Screening films that contain germanium by electron affinity

Which of 12 films that contain germanium comes to an electron affinity of 3.41 eV, within 0.06 eV, is found by calculating the candidates one after another with RPBE in VASP. The crystal structures used here had been relaxed beforehand with a different method, PBE. The table below gives the band gap for each candidate, taken from earlier calculations.

```
candidate	crystal structure	film	band gap (eV)
Si3Ge(010)	P2_1/m	3.9 Å, H-capped	2.9
Ge3Sn(11-20)	R3m	8.5 Å, H-capped	0.7
Si5Ge(100)	I-4m2	7.8 Å, H-capped	1.3
GeTe(11-20)	R3m	4.2 Å	0.6
SiGe5(11-20)	P3m1	4.0 Å, H-capped	2.0
Ge2BiSbTe5(010)	Cm	12.3 Å	0.7
SiGe2C(11-20)	P3m1	7.2 Å	0.2
Si3GeSn2(100)	Imm2	6.2 Å, H-capped	1.0
BeGeAs2(11-20)	R3m	3.9 Å	1.0
SiGeO4(100)	Cmmm	15.3 Å	2.6
SiGe(110)	zinc blende	11.9 Å, H-capped	1.1
Si2GeC(100)	Pmn2_1	8.6 Å	0.4
```

For films that contain germanium, earlier results suggest a useful rule: where the band gap is larger, the electron affinity is mostly smaller. This helps decide which candidate to try.

The calculation for SiGe5(11-20), the first candidate, gives 2.96 eV. Since the value falls short, the search moves to SiGe(110), whose band gap of 1.1 eV is smaller. It gives 3.38 eV. This is close enough to the target of 3.41 eV, so this crystal is the one the search was looking for, found after two runs.